Which of these 11 crystals that contain titanium has a formation energy of −1.62 eV/atom? We accept anything within 0.09 eV/atom and check candidates one by one with PBEsol calculations in the unnamed code. For every candidate we already know the mean atomic mass, listed below.

| candidate | structure | mean atomic mass (u) |
|---|---|---|
| TiAgRuW | P4mm | 110 |
| TiNbAl2 | I-4m2 | 49 |
| Ti7NbC4 | R3m | 40 |
| ZrTi3Co4Sb4 | P-43m | 80 |
| TiTa2N | P4/nmm | 106 |
| ZrTi2C3 | P-3m1 | 37 |
| HfTiMo2Si8 | Pm | 54 |
| Ca2TiFeO6 | P4/mmm | 28 |
| ZrTi5CrN7 | I4mm | 34 |
| Sr2TiPbO6 | I4/m | 53 |
| BaSrTi2O6 | Fm-3m | 42 |

For crystals that contain titanium, earlier results suggest that a higher mean atomic mass mostly goes with a higher formation energy. That tells us which candidate to try.

First up is HfTiMo2Si8, with a formation energy of −0.43 eV/atom.

The result exceeds the target. The next choice, Ca2TiFeO6, has a lower mean atomic mass of 28 u and gives −2.62 eV/atom.

Linearly, the last two results point to a mean atomic mass near 40 u. The closest candidate still open is Ti7NbC4 at 40 u, which gives −0.70 eV/atom.

If we draw a straight line through the last two points, the target sits near a mean atomic mass of 34 u. The nearest remaining candidate is ZrTi5CrN7, at 34 u, which gives −1.68 eV/atom.

This result is close enough to −1.62 eV/atom, which makes it the crystal we were after.